**Finding the biaxial strain in its plane at which HfSe2 (single layer) reaches a target electron affinity**

The aim here is to find the biaxial strain in its plane at which the electron affinity of HfSe2 (single layer) equals 4.814 eV to within 0.005 eV. The calculations use PBE as implemented in SIESTA. Calculations are available only at 0, +1, +2 and +4 %.

The search starts at 0 %, where the result is 4.871 eV.

A value that is too high at the extreme setting of the range leaves only one direction open. The search continued with +1 % and obtained 4.842 eV.

From a linear estimate through the last two points, the target lies at about +2.0 %. The next run therefore uses +2 % and gives 4.815 eV.

The value falls within the tolerance, which ends the search after three runs.

The table below lists all runs described above in the order in which they were carried out.

```
strain (%)  electron affinity (eV)
0                            4.871
1                            4.842
2                            4.815
```